The aim is to find, among 12 films that contain zinc, a crystal with an ionisation energy of 6.00 eV within 0.03 eV. Candidates are calculated one after another with PBE in VASP 6.6.1. For each candidate, the band gap is already available from earlier calculations.

| candidate | crystal structure | film | band gap (eV) |
|---|---|---|---|
| ScZnInO4(11-20) | R3m | 8.6 Å | 1.719 |
| MgZn2CdTe4(010) | Cm | 6.7 Å | 1.774 |
| ZnS(11-20) | wurtzite | 3.8 Å | 3.120 |
| SrZn2As2(11-20) | P-3m1 | 6.4 Å | 0.527 |
| MgZnTe2(110) | Pmc2_1 | 3.9 Å | 2.439 |
| Zn5Te2Se2S(11-20) | R3m | 4.1 Å | 2.444 |
| Zn2CdSe2S(010) | Cm | 6.1 Å | 1.815 |
| Zn2Cd3Se3S2(010) | Cm | 6.2 Å | 1.700 |
| Mg2ZnHgTe4(11-20) | R3m | 4.6 Å | 2.118 |
| TiZnO3(0001) | R-3 | 4.7 Å | 2.826 |
| ZnCd3Se2S2(010) | Cm | 4.2 Å | 2.095 |
| MgZn3Te2S2(11-20) | P3m1 | 10.4 Å | 1.712 |

Within films that contain zinc, those with a larger band gap have mostly shown a higher ionisation energy in earlier results, and this guides the search.

The first candidate is Zn2Cd3Se3S2(010), and its ionisation energy comes out as 5.78 eV.

Too low. A larger band gap should help, so Zn2CdSe2S(010) (1.815 eV) comes next and yields 5.75 eV.

The result for Zn2CdSe2S(010) moved away from the target, against the rule of thumb, so the band gap does not account for everything. The search goes on. To bring the value up, the search moves to a larger band gap. With 2.095 eV, ZnCd3Se2S2(010) is chosen, and it gives 5.90 eV.

Next comes MgZnTe2(110), whose band gap of 2.439 eV is closest to the linear estimate of 2.282 eV. Its result is 5.61 eV.

The rule of thumb did not hold for MgZnTe2(110), whose result lies further from the target. The band gap alone does not decide the outcome, and the search continues. Since the value is too low, we turn to TiZnO3(0001), with a larger band gap of 2.826 eV. The result is 6.00 eV.

That matches the target of 6.00 eV, so this is the crystal that was sought.